Steering the density of TiSi3O8 (Cmmm) with the biaxial strain in the (100) plane

This search looks for the biaxial strain in the (100) plane that gives TiSi3O8 (Cmmm) a density of 4.06 g/cm³, within 0.01 g/cm³. Each run is a calculation with rigid-ion Morse in LAMMPS 22 Jul 2025. The calculations could be run only at -2.4, -1.6, -0.8 and 0 %.

At −0.8 %, the first calculation yields 4.10 g/cm³. So far the value is too high. Physics tells us that stretching a crystal usually lowers its density. That points the search toward 0 %. The run there gives 4.06 g/cm³. That counts as a match for 4.06 g/cm³. The search stops after two runs.